Which of 8 crystals that contain palladium has a density of 3.2 g/cm³, within 0.2 g/cm³? To answer this, GFN1-xTB calculations in tblite were run for one candidate at a time. The mean atomic mass of each candidate was already known and is listed below.

<table>
<tr><th>candidate</th><th>structure</th><th>mean atomic mass (u)</th></tr>
<tr><td>AlPd7</td><td>Fm-3m</td><td>96</td></tr>
<tr><td>Co3PdSi4</td><td>Pm</td><td>49</td></tr>
<tr><td>Co6PdPtSi8</td><td>R3</td><td>55</td></tr>
<tr><td>TiPd7</td><td>I4/mmm</td><td>99</td></tr>
<tr><td>PdPt3Se8</td><td>R-3</td><td>110</td></tr>
<tr><td>PdB3P3</td><td>Amm2</td><td>33</td></tr>
<tr><td>Co3PdSi4</td><td>R3</td><td>49</td></tr>
<tr><td>TiNbPd14</td><td>Cmmm</td><td>102</td></tr>
</table>

For crystals that contain palladium, earlier results indicated that the density was mostly higher when the mean atomic mass was higher. Candidates were picked on that basis. The first candidate was TiNbPd14, with a calculated density of 10.9 g/cm³. Too high. A lower mean atomic mass was sought, and PdB3P3, at 33 u, gave 3.3 g/cm³. It matched 3.2 g/cm³ within the tolerance, which identified it as the crystal looked for. The search took two runs.